My aim is a crystal among 13 indium-doped crystals with a substitution energy of 2.5 eV, give or take 0.2 eV. I run SevenNet-l3i5 calculations in SevenNet for one candidate after another. For each candidate, the distance to the site's neighbours from earlier calculations is listed below.

\begin{tabular}{lrrr}
\hline
candidate & crystal structure & defect & mean distance to neighbours (Å) \\
\hline
CaSnF6 & R-3 & In-doped, cell of 32 atoms & 2.108 \\
Ti2Ag & I4/mmm & In-doped, cell of 27 atoms & 2.987 \\
Cd2HgS3 & Imm2 & In-doped, −0.75\% biaxial strain in the (001) plane, cell of 30 atoms & 2.511 \\
Si3Ge2 & C2/m & In-doped, cell of 30 atoms & 2.589 \\
WSiGe & C2/m & In-doped, cell of 36 atoms & 2.774 \\
Si3Sn3N8 & P-6 & In-doped, cell of 28 atoms & 2.110 \\
Zn2CdTe3 & P6\_3mc & In-doped, cell of 36 atoms & 2.873 \\
Si2Sn & Cm & In-doped, cell of 36 atoms & 2.670 \\
Al2Pt & antifluorite & In-doped, cell of 24 atoms & 2.717 \\
MgGaNi2 & Heusler & In-doped, cell of 32 atoms & 2.608 \\
SiC3 & P3m1 & In-doped, cell of 36 atoms & 2.140 \\
NiAg & R-3m & In-doped, cell of 32 atoms & 2.763 \\
Ge & P6\_3/mmc & In-doped, cell of 36 atoms & 2.652 \\
\hline
\end{tabular}

Earlier results for indium-doped crystals show that those with a larger distance to the site's neighbours mostly have a lower substitution energy, and I used this to guide my choice.

1. Starting with In-doped Cd2HgS3, I get 0.1 eV for the substitution energy.
2. The value is below the target. I therefore chose In-doped CaSnF6, with its smaller distance to the site's neighbours of 2.108 Å, and got 2.4 eV.

With this result, I have found the crystal I was looking for, after two runs.